Density of WMoN2 (Pmm2) as a function of biaxial strain in the (010) plane

The biaxial strain in the (010) plane at which the density of WMoN2 (Pmm2) comes to 11.83 g/cm³, within 0.03 g/cm³, is sought. Calculations were performed with PET-OMat-S in UPET. No settings other than 0, +1.5, +3 and +4.5 % were considered in the calculations.

The value obtained in the first run, at 0 %, is 12.45 g/cm³. The next run used +3 %, which gave 12.03 g/cm³. This setting was chosen on the side indicated by physics, since stretching a crystal usually lowers its density and the preceding value was too high. A straight line through the last two runs reaches the target at about +4.4 %. The nearest available setting is +4.5 %, which gives 11.82 g/cm³. The target 11.83 g/cm³ is thereby reached within the tolerance, and no further runs were made.